## Share of Si replaced by Al as a means of setting the distance to the site's neighbours of SiGe2 (C2/m)

The aim is to find, by calculation with PBEsol in GPAW 26.7.0, the share of Si replaced by Al for which the distance to the site's neighbours of SiGe2 (C2/m) equals 2.452 Å within 0.003 Å. Calculations are available at 0, 8.33, 12.5 and 25 % and at no other settings.

A first calculation is made at 0 % and returns 2.395 Å. Too low a value from the first run, made at the end of the available range, leaves only one direction open. The next run therefore uses 12.5 % and gives 2.450 Å. Since this falls within the tolerance, the search is complete.